# Finding the strain along [110] under uniaxial stress at which GaP (zinc blende) reaches a given density

Calculations with r2SCAN in VASP 6.6.1 are used to find a strain along [110] under uniaxial stress for GaP (zinc blende). At that setting, the density should equal 4.111 g/cm³ within 0.005 g/cm³. Calculations are available only at the following settings: -2, -1, 0, +1 and +2 %.

A first calculation at 0 % yields 4.135 g/cm³.

So far the result is too high. It is known that stretching a crystal usually lowers its density. The search therefore moves to +1 %. The value there is 4.112 g/cm³.

This is within the tolerance. No further run is needed.